The task is to find the pressure at which TlBiS2 (R-3m) has a lattice parameter a of 3.9685 Å, to within 0.0060 Å. I use PBEsol in GPAW for the runs. In this workflow I am limited to the settings 0, 2, 4 and 6 GPa.

I start at 0 GPa, which gives 4.0827 Å. So far the result has been too high. Pressure usually shortens the lattice parameters, which is why I chose 2 GPa for the next run. The result was 4.0394 Å. Drawing a straight line through the last two points, I expect the target at about 5.3 GPa. The run at 6 GPa, the nearest setting, gives 3.9691 Å. So the answer is 6 GPa, with 3.9691 Å, found in three runs.